**The biaxial strain in the (001) plane at which SnO2 (rutile) reaches a chosen maximum zone-centre phonon frequency without LO shift**

This section determines the biaxial strain in the (001) plane for which SnO2 (rutile) attains a maximum zone-centre phonon frequency without LO shift of 908 cm⁻¹, to within 5 cm⁻¹, using rigid-ion Morse calculations in LAMMPS 22 Jul 2025. For this question, the available settings are -2, -1, 0, +1 and +2 %. Runs at any setting in between cannot be made.

Starting at 0 %, the calculation returns 857 cm⁻¹. This is too low, and a single run does not show which way the setting should move, so a second run is made at -2 %. It gives 905 cm⁻¹. This result lies close enough to the target, so no further runs are needed.